To find the pressure at which BaSrTiSnO6 (Pmmm) had a lattice parameter c of 5.75 Å, within 0.01 Å, a series of PBE calculations was run in CP2K. Only the settings 0, 2.5, 5 and 7.5 GPa were available for the runs.

The first run, at 0 GPa, gave 5.78 Å. At this stage the result was too high. It is known that pressure usually shortens the lattice parameters, so the search moved to 5 GPa. There the value was 5.72 Å. A straight line through the last two runs reached the target at about 2.5 GPa. The nearest available setting was 2.5 GPa, which gave 5.75 Å. The search was complete after three runs, with 5.75 Å at 2.5 GPa meeting the target of 5.75 Å.